Task: among 9 crystals that contain selenium, find one with an elastic constant C11 of 71.05 GPa ± 3.00 GPa. Each candidate is calculated separately with PBEsol in Quantum ESPRESSO. Previous calculations provide the volume per atom for each candidate, shown in the table.

```
candidate	structure	volume per atom (Å³)
AlCdCuHgSe4	I-4	24.616
Al2Se3	R-3c	20.357
MgCdSe2	P3m1	27.214
Ba3SeS2	P-6m2	32.915
MgZn3Se4	I-42m	23.212
ZrSe	WC type	19.409
Ba2MgWSe6	Fm-3m	25.894
MgZn2Se2S	I-4m2	22.379
CdSe2	Pa-3	24.093
```

In earlier results for crystals that contain selenium, volumes per atom and elastic constants C11 mostly move in opposite directions: a larger volume per atom, a lower elastic constant C11. The selection follows this trend.

The first candidate is Ba2MgWSe6, with an elastic constant C11 of 78.71 GPa. Too high, so next comes a crystal with a larger volume per atom: MgCdSe2, at 27.214 Å³. It gives 70.41 GPa. It meets the target 71.05 GPa, and the search ends with this crystal.